This search covers 12 crystals of space group Pmmn that contain germanium. The target is a volume per atom of 12.7 Å³, within 0.9 Å³, and each candidate gets its own PBEsol run in VASP.

The mean atomic mass of each candidate is already known:

| candidate | mean atomic mass (u) |
|---|---|
| ZrWGe2 | 105 |
| HfGeO4 | 53 |
| SiGeSn2O8 | 39 |
| Rb3AuGe4 | 93 |
| Cs3AuGe4 | 111 |
| HfNb3Ge4 | 93 |
| Hf2GeSnO8 | 56 |
| Cu3Ge | 66 |
| K3AuGe4 | 76 |
| HfTiGe2 | 93 |
| ZrTiGe2 | 71 |
| Ag2GeO3 | 56 |

For crystals of space group Pmmn that contain germanium, those with a higher mean atomic mass mostly have a larger volume per atom. We use this to choose the next candidate. The first candidate is HfTiGe2. Its volume per atom comes out as 16.9 Å³. The value is above the target. We move to a lower mean atomic mass and try K3AuGe4 (76 u), which gives 29.6 Å³. Against the rule of thumb, K3AuGe4 moves away from the target. The mean atomic mass is not all that matters. Since the result is too high, the next candidate has a lower mean atomic mass: HfGeO4, at 53 u, giving 10.4 Å³. Too low. Next is Hf2GeSnO8, whose mean atomic mass is higher, at 56 u. The result is 11.6 Å³. Below target. Cu3Ge has a higher mean atomic mass, 66 u, and gives 12.3 Å³. This crystal fits, and the search is done after five runs.